Our question concerns WMo2Si6 (C222): which biaxial strain in the (010) plane yields a density of 7.29 g/cm³ within 0.02 g/cm³? We proceed by running PET-OMat-S calculations in UPET. Since calculations could be done at 0, +1, +2 and +3 % only, the question must be answered among these values.

The first run, at 0 %, gives 7.41 g/cm³. +2 % is the next choice: the value is too high, and stretching a crystal usually lowers its density. It yields 7.19 g/cm³. Fitting a straight line to the last two runs puts the target at about +1.1 %. We take +1 %, as close as we can get, and find 7.30 g/cm³. The result is therefore acceptable and no further runs are needed.